### Step by step: choosing the biaxial strain in the (11-20) plane for a wanted volume per atom in YAlPd (P-62m)

For YAlPd (P-62m), we looked for the biaxial strain in the (11-20) plane at which the volume per atom was 19.20 Å³, give or take 0.02 Å³. We ran PET-OMAD-S in UPET at one setting after another. We restricted ourselves to -3, -2, -1 and 0 %, because no calculations could be carried out at any other setting.

Our first run was at 0 %. It gave 19.37 Å³. At this point the value was too high. We knew that stretching a crystal usually gives it more volume, so we chose -2 % as the next setting, on the side that this pointed to. It gave 19.05 Å³. From the last two points, a straight line gave about -1.1 % for the target. The nearest available setting was -1 %. It gave 19.21 Å³. Since this was close enough to the target of 19.20 Å³, no further runs were needed.